We seek the biaxial strain in the (100) plane at which GaAlN2 (Pmn2_1) has a volume per atom of 11.17 Å³ (tolerance 0.04 Å³). The volume per atom is calculated with PBEsol, using Quantum ESPRESSO. Restrict the search to -3, -1.5, 0, +1.5 and +3 %, since these are the only settings at which runs can be carried out.

Run 1 at 0 %: 10.92 Å³. The current result is too low. Given that stretching a crystal usually gives it more volume, +1.5 % is the sensible next choice, and it yields 11.15 Å³. This falls within the tolerance, which ends the search.